At which biaxial strain in the (001) plane does the volume per atom of Sr3ZrHf2O9 (P4/mmm) reach 13.48 Å³, within 0.06 Å³? We answer this with PBEsol calculations in the unnamed plane-wave code. Only the settings -3, -1.5, 0, +1.5 and +3 % are available for runs.

A first run at 0 % gives 13.92 Å³. The current value is too high. Since stretching a crystal usually gives it more volume, we choose −1.5 %, and the result is 13.60 Å³. The step helped but was too short. Continuing to −3 % gives 13.28 Å³. The target of 13.48 Å³ lies between the results for −3 % and −1.5 %, yet both miss the tolerance. We therefore report −1.5 %, the closer one, with 13.60 Å³. Drawing a line between the two results, we would reach the target near −2.1 %.